At which biaxial strain in the (11-20) plane does MnAlFe2 (Heusler) have a density of 7.238 g/cm³, within 0.020 g/cm³? To find out, we run SevenNet-l3i5+D3(BJ) calculations in SevenNet at several settings. Here the available settings are -2, -1, 0, +1 and +2 %, and results exist for no others.

A first calculation at -1 % yields 7.316 g/cm³. The result up to now is too high. It is known that stretching a crystal usually lowers its density, so the setting should be changed in that sense, and we therefore try +1 %, obtaining 7.137 g/cm³. A straight line through the last two runs reaches the target at about -0.1 %. The nearest available setting is 0 %, which gives 7.224 g/cm³. Since this lies within the tolerance of the target value, we stop here, having made three runs in total.